The search looked for an effective electron mass of 0.639 mₑ, within 0.020 mₑ, among 13 crystals of space group P4/m. Each candidate was calculated in turn in VASP at the PBEsol level.

Earlier calculations had given the band gap for each candidate, listed in the table below.

| candidate | band gap (eV) |
|---|---|
| Cs2SnPbI6 | 0.74 |
| Cs2SnPbCl6 | 1.32 |
| Cs2SnPbBr6 | 0.96 |
| Cs2ZnSnI6 | 0.46 |
| Sr2HfPbO6 | 1.55 |
| HfSnPb2O6 | 2.30 |
| Li2NbSbO6 | 1.53 |
| Rb2SnPbCl6 | 1.47 |
| Sr2HfTiO6 | 2.38 |
| Sr2ZrHfO6 | 3.40 |
| Li2WSnO6 | 2.23 |
| Na2TaNbO6 | 1.92 |
| Sr4ZrHf3O12 | 3.95 |

In earlier results for crystals of space group P4/m, those with a larger band gap tended to have a larger effective electron mass. Candidates were chosen with this in mind.

Na2TaNbO6 was calculated first. Its effective electron mass was 0.412 mₑ. A candidate with a larger band gap was needed because the result was too low. Sr2ZrHfO6, with 3.40 eV, gave 0.503 mₑ. Too low. The search moved to a larger band gap and chose Sr4ZrHf3O12, at 3.95 eV, which gave 0.648 mₑ. This crystal matched the target of 0.639 mₑ, and the search was ended after three runs.